This entry searches 12 crystals of space group Cmmm that contain oxygen for a longitudinal speed of sound of 7.87 km/s, within 0.05 km/s. Each candidate is calculated in turn with MACE-MPA-0 in MACE 0.3.16.

The mean atomic mass of each candidate is already known and listed below.

```
candidate   mean atomic mass (u)
Ba2Cu3O5                    54.5
ZnGe3O4                     43.4
YWO4                        56.1
NbOsO4                      57.9
TaVO4                       49.3
BaSr2Ta3O9                  66.6
BaSr2Sn3O9                  54.2
GePbO4                      57.3
ScNbO4                      33.6
TiNbIr2O8                   54.4
NbMnO4                      35.3
NbAsO4                      38.6
```

The choice is guided by earlier results for crystals of space group Cmmm that contain oxygen. In these, a higher mean atomic mass mostly comes with a lower longitudinal speed of sound. Starting with GePbO4 gives 5.81 km/s. This is too low. A crystal with a lower mean atomic mass is next: ScNbO4, with 33.6 u. It gives 7.88 km/s. The search ends with this crystal, after two runs. Its result is within the tolerance.